Which of the antimony-doped crystals reaches the wanted substitution energy

Calculations with PBE in VASP 6.6.1 are used to find which of 12 antimony-doped crystals has a substitution energy of -0.28 eV. Candidates are taken one by one, and a deviation of up to 0.06 eV is accepted.

Known values of the change in volume per atom, from earlier calculations, are listed for each candidate below.

| candidate | crystal structure | defect | change in volume (%) |
|---|---|---|---|
| Si | diamond | Sb-doped, cell of 32 atoms | 1.487 |
| AuSn2 | Pbca | Sb-doped, cell of 24 atoms | -0.032 |
| NiSi2 | fluorite | Sb-doped, cell of 24 atoms | 4.442 |
| Ga3In3As2P4 | P3m1 | Sb-doped, cell of 36 atoms | 1.377 |
| Mg4P2Se | P4/mmm | Sb-doped, cell of 28 atoms | 1.194 |
| Rb2Sc2Bi2S | I4/mmm | Sb-doped, cell of 35 atoms | -0.355 |
| MoN | P6_3/mmc | Sb-doped, cell of 32 atoms | 2.836 |
| MgZnCdO3 | Imm2 | Sb-doped, cell of 30 atoms | 1.206 |
| Zr4Pt3RuSi4 | Pm | Sb-doped, cell of 24 atoms | 2.626 |
| Pb6Te5Se | C2/m | Sb-doped, cell of 24 atoms | -0.945 |
| Re3MoTe4S4 | R3m | Sb-doped, cell of 24 atoms | 0.508 |
| Pt3SiGe | Cmcm | Sb-doped, cell of 30 atoms | 1.697 |

In antimony-doped crystals, as earlier results show, the substitution energy mostly rises with the change in volume per atom: a larger change in volume per atom goes with a higher substitution energy. This guides the search.

First comes Sb-doped Si, with a substitution energy of 1.02 eV. The value lies above the target, so the next candidate needs a smaller change in volume per atom. Sb-doped AuSn2, with -0.032 %, gives 0.07 eV. A straight line through the last two results reaches the target at a change in volume per atom near -0.592 %. Next is Sb-doped Rb2Sc2Bi2S, closest at -0.355 %, which gives -0.28 eV. The result meets the target value -0.28 eV. This crystal is the one sought, found after three runs.